Which of 14 crystals that contain oxygen has a density of 5.48 g/cm³, within 0.20 g/cm³? To find out, we calculate the density with PBEsol in VASP, one candidate at a time. What we already know is the mean atomic mass of each crystal:

```
candidate	structure	mean atomic mass (u)
RbLiSO	P3m1	35
BaTiCO	P3m1	53
NiCu5O8	R-3m	36
ZrHf3O8	Cm	63
Mg2Zn3O5	Imm2	32
Al2CO	R3m	20
TaNbTl2S5O	Pmmm	86
NbIr2WO8	Pm	66
BaZrTi2O7	Imma	40
Cu2SeSO8	Amm2	31
MgCd2O3	P3m1	50
CaHfCuO4	I4mm	49
Zr2HfTaO8	P-4m2	56
Li4Ti2SiPbO10	P-4m2	29
```

Earlier results for crystals that contain oxygen offer a useful guide: those with a higher mean atomic mass mostly have a higher density as well.

Our first calculation, for RbLiSO, gives 2.63 g/cm³.

The value lies below the target. A crystal with a higher mean atomic mass should help, so ZrHf3O8 (63 u) is next, giving 7.53 g/cm³.

Drawing a straight line through the last two points suggests a mean atomic mass of roughly 51 u. The nearest remaining candidate is MgCd2O3 (50 u), which gives 5.54 g/cm³.

With this result, the search is over: this is the crystal we wanted, found after three runs.